Here we search 11 crystals of space group Pm for a minimum direct gap of 1.7 eV within 0.1 eV. We run RPBE calculations in SIESTA, one candidate after the other.

From earlier calculations we already know the mean nearest-neighbour distance of every candidate. These values are collected in the following table.

| candidate | mean nearest-neighbour distance (Å) |
|---|---|
| Ga3InN4 | 2.01 |
| WSnO5 | 1.93 |
| Ga3AlN4 | 1.95 |
| HfWO5 | 1.91 |
| ZnCd5Se5S | 2.62 |
| YGa3N4 | 2.01 |
| Zn2Cd2SeS3 | 2.47 |
| Zn2Hg2SeS3 | 2.48 |
| Mg2Zn2SeS3 | 2.45 |
| TiWO5 | 1.87 |
| MgZnCd2O4 | 2.07 |

Earlier results for crystals of space group Pm suggest a trend: a larger mean nearest-neighbour distance usually comes with a smaller minimum direct gap. The choice of candidates follows this trend.

1. For YGa3N4, our first candidate, the calculation gives 1.4 eV.
2. Since we are below the target, we move to a smaller mean nearest-neighbour distance. The candidate is HfWO5 (1.91 Å), and it gives 1.0 eV.
3. Here the rule of thumb fails: HfWO5 takes us further from the target. The mean nearest-neighbour distance alone does not decide the result, but we continue. We fell short, so next comes TiWO5, whose mean nearest-neighbour distance of 1.87 Å is smaller. Its result is 1.7 eV.

This crystal meets the target of 1.7 eV within the tolerance, so it is the one we were looking for. The search took three runs.